Suppose a Young's modulus of 147.0 GPa is required, within 3.0 GPa. Which of 8 crystals of space group Pmmm that contain ruthenium provides it? We calculate candidates one at a time, using SevenNet with SevenNet-l3i5. Before starting, we collect the volume per atom of each candidate from earlier calculations in a table.

| candidate | volume per atom (Å³) |
|---|---|
| Ir2RuWO8 | 11.282 |
| Ti2CoCu2Pt2Ru | 13.810 |
| HfRu2W | 16.347 |
| CoCuRu2 | 12.616 |
| Ni7PdPtRu3 | 12.513 |
| CoNiPtRu | 12.795 |
| Al8CuPtRu6 | 13.731 |
| CoNiRu2 | 12.284 |

For crystals of space group Pmmm that contain ruthenium, a larger volume per atom mostly goes with a lower Young's modulus, as earlier results show. We use this to choose.

For CoCuRu2, the first candidate, the result is 182.3 GPa.

To bring the value down, Al8CuPtRu6 is calculated (volume per atom 13.731 Å³, larger): 149.8 GPa.

The search ends with Al8CuPtRu6 at 149.8 GPa, after two runs.